### Finding the thickness of a hydrogen-capped film with (0001) faces at which Si (P6_3/mmc) reaches a set band gap

For Si (P6_3/mmc), find the thickness of a hydrogen-capped film with (0001) faces at which the band gap comes to 0.65 eV within 0.01 eV. Each run is a calculation with PBEsol in Quantum ESPRESSO 7.5. The crystal structures were relaxed beforehand with another method, PBE. The setting must be one of 9.5, 12.7, 15.9 and 19.1 Å, as no other runs are possible.

The first run, at 9.5 Å, gives 0.80 eV. At the outermost setting the value was already too high. The remaining settings therefore all lie on one side, and 15.9 Å comes next, giving 0.57 eV. Since the target falls between the values at 9.5 Å and 15.9 Å, 12.7 Å is tried, giving 0.65 eV. The search therefore ends here, after three runs, with a result close enough to 0.65 eV.